# Identification among crystals of space group P3m1 of a crystal with a given maximum zone-centre phonon frequency without LO shift

The aim is to identify, among 15 crystals of space group P3m1, one whose maximum zone-centre phonon frequency without LO shift equals 212.1 cm⁻¹ within 30.0 cm⁻¹. Each candidate is calculated separately in UPET 0.3.1 using PET-OMat-S.

The mean atomic mass of each candidate is already known and is listed below.

| candidate | mean atomic mass (u) |
|---|---|
| Si2SnC3 | 35.2 |
| Fe3CoPt2 | 102.8 |
| Zn5CdSe2S4 | 60.5 |
| MgCd3Te2Se2 | 96.8 |
| TaCrN2 | 65.2 |
| HgSiPN | 68.4 |
| TiTa3Co8 | 88.5 |
| Hg6TeS5 | 124.3 |
| MgMnTe2 | 83.6 |
| Mg3Zn2CdSe6 | 65.8 |
| Sc4AlBN6 | 25.1 |
| In6SbAs4P | 95.1 |
| CuAu3Pd | 152.2 |
| MgHg5S6 | 101.6 |
| Hf3Nb3CN5 | 74.7 |

Among crystals of space group P3m1, earlier results indicate that a higher mean atomic mass mostly goes with a lower maximum zone-centre phonon frequency without LO shift. The choice of candidates follows this trend. The first candidate is TaCrN2, whose maximum zone-centre phonon frequency without LO shift comes out as 570.4 cm⁻¹. Too high, so Fe3CoPt2 is tried next, with a higher mean atomic mass of 102.8 u. Its result is 250.8 cm⁻¹. That is too high, so the next candidate has a higher mean atomic mass: Hg6TeS5, at 124.3 u. It gives 267.2 cm⁻¹. Contrary to expectation, Hg6TeS5 gives a value further from the target. The mean atomic mass is evidently not the only factor, and the search proceeds. With the value too high, CuAu3Pd is chosen next for its higher mean atomic mass of 152.2 u. The calculation returns 193.3 cm⁻¹. At 193.3 cm⁻¹, the result for CuAu3Pd meets the target, and the search concludes after four runs.